It is to be found which of 9 crystals of space group I4mm reaches a formation energy of −1.966 eV/atom to within 0.090 eV/atom. For this, PBE calculations in GPAW 26.7.0 are run on one candidate at a time.

The mean atomic mass of each candidate is already known and is listed below.

```
candidate	mean atomic mass (u)
CsLaIrO4	75.4
LaRhSi3	65.2
WSnSe5	99.6
Ba3CaCl4F4	55.8
ZnPb2Te2Se	135.7
SrVZnO4	38.3
TaVO5	44.6
HfWS5	74.7
SrCdSi3	56.9
```

The selection is guided by a trend seen in earlier results for crystals of space group I4mm: where the mean atomic mass is higher, the formation energy is mostly higher as well.

A first calculation was made for CsLaIrO4, giving −1.617 eV/atom. That is too high, so the next candidate should have a lower mean atomic mass: HfWS5, with a mean atomic mass of 74.7 u. It gives −0.478 eV/atom. Contrary to the rule of thumb, HfWS5 gave a value further from the target, which shows that the mean atomic mass does not decide the matter alone. The search was then continued. Since the result was too high, SrVZnO4 was chosen next for its lower mean atomic mass of 38.3 u. A value of −2.026 eV/atom was obtained. This crystal is therefore taken to be the one sought, and the search is concluded after three runs.